We search 14 crystals of two elements for one with a Debye temperature of 114.95 K, allowing 20.00 K either way. Each candidate is calculated on its own, with PET-MAD-S 1.6 in UPET.

For every candidate, the mean atomic mass is known in advance:

```
candidate     structure  mean atomic mass (u)
NaBr          NiAs type                 51.45
YAl3         Cu3Au type                 42.46
Ti4Al3           P6/mmm                 38.92
CdAu4              R-3m                180.06
MgS           rock salt                 28.18
In2Pt      antifluorite                141.57
W3Mo5              P2/m                128.91
ReO3          ReO3 type                 58.55
AlRu          CsCl type                 64.03
SnP               P-3m1                 74.84
AlMo3            P4/mmm                 78.71
SnTe          rock salt                123.16
TaNb6            I4/mmm                105.48
BaI2           fluorite                130.38
```

To choose well, we use what earlier results show for crystals of two elements, namely that a higher mean atomic mass mostly comes with a lower Debye temperature.

First we calculate SnTe and get a Debye temperature of 185.67 K. We are above the target, which points to a higher mean atomic mass. The next candidate is In2Pt, with a mean atomic mass of 141.57 u, and it gives 172.21 K. Since the result is too high, the next candidate should have a higher mean atomic mass. We take CdAu4 (180.06 u) and get 120.13 K. That is the crystal we wanted. The search ends here.